The share of Te replaced by Sb at which ReMo3Te8 (Pmm2) reaches a target density of states near the Fermi level

We sought the share of Te replaced by Sb at which the density of states near the Fermi level of ReMo3Te8 (Pmm2) reaches 0.252 states/eV per atom, within 0.010 states/eV per atom, using r2SCAN+rVV10 calculations in the unnamed plane-wave code. Calculations are available only at 0, 3.12, 6.25 and 12.5 %.

The first run, at 0 %, gave 0.218 states/eV per atom. At the end of the range, the first run fell short of the target. This leaves only settings on one side as candidates. We therefore turn to 6.25 %. It gives 0.392 states/eV per atom. Because the target lies between the results for 0 % and 6.25 %, we chose 3.12 % in between. This run gave 0.258 states/eV per atom. This meets the tolerance. In total, the search required three runs.